For Si3Ge5 (P3m1), I searched for the biaxial strain in the (0001) plane that gives a mean nearest-neighbour distance of 2.4378 Å within 0.0005 Å, using PBE in GPAW. Only 0, +0.5, +1 and +1.5 % can be run, and nothing in between.

First run, at +1.5 %: 2.4412 Å.

The value so far is too high. Since stretching a crystal usually moves its atoms apart, the next setting to try is +1 %, which gives 2.4380 Å.

That is within the tolerance of the target, so the search stops here after two runs.